We look for the pressure that brings the lattice parameter a of HgTe (zinc blende) to 6.5214 Å, allowing a tolerance of 0.0100 Å. The calculations use PBEsol in Quantum ESPRESSO. Calculations are available only at 0, 2, 4 and 8 GPa, so the answer has to be one of these settings.

Starting at 4 GPa, we find 6.3608 Å.

Because pressure usually shortens the lattice parameters and the current value is too low, the search moves to 0 GPa. The result there is 6.5274 Å.

We have thus reached 6.5214 Å within the tolerance, and the search finishes here.

Interpolation between the calculated points puts the setting for exactly 6.5214 Å at about 0.14 GPa.